### Finding the strain along [001] under uniaxial stress that gives Sc2PbS4 (Pnma) its wanted minimum direct gap

For Sc2PbS4 (Pnma), we search for the strain along [001] under uniaxial stress that brings the minimum direct gap to 1.84 eV, within 0.01 eV. Each run uses PBE in VASP. Only the settings 0, +1, +2 and +3 % are available for a run, and the search stays within them.

At +3 %, the first calculation yields 1.87 eV. The search starts at the end of the available range, but the value there is too high. As a result, every remaining candidate lies on one side, and +2 % comes next. It yields 1.84 eV. The search ends after two runs, at +2 %, where the value of 1.84 eV meets the target of 1.84 eV.